Finding a target effective hole mass among crystals of space group P-1

I looked among 11 crystals of space group P-1 for an effective hole mass of 1.7 mₑ, within 0.1 mₑ. The effective hole mass was calculated for one candidate after another, with r2SCAN in the unnamed plane-wave code.

Values of the band gap from earlier calculations are available for all candidates. They are listed here.

```
candidate      band gap (eV)
AlGa3As2P2             0.703
MgSn3O4                1.516
Na3Y3Se2S4             2.552
Sc8Al2GaInN12          1.157
Sc2Al4GaInO12          3.064
Zr2SiSnO8              3.258
NbAsO4                 2.610
Al3GaAs2P2             0.653
Si4GeC                 0.679
ZrSiGeSnO8             3.173
Na4Ag5P3               0.575
```

I relied on a trend seen in earlier results for crystals of space group P-1: where the band gap is larger, the effective hole mass is mostly larger as well.

I started with Al3GaAs2P2, which gives 0.2 mₑ.

That is too low, so I turned next to a crystal with a larger band gap: Sc2Al4GaInO12, whose band gap is 3.064 eV. It gives 1.4 mₑ.

Too low, so I looked for a larger band gap and took Zr2SiSnO8 (3.258 eV). The result is 2.1 mₑ.

A straight line through the last two results puts the target at a band gap of about 3.147 eV. Of the remaining candidates, ZrSiGeSnO8 comes nearest, at 3.173 eV. It gives 1.7 mₑ.

This crystal is the one I was looking for.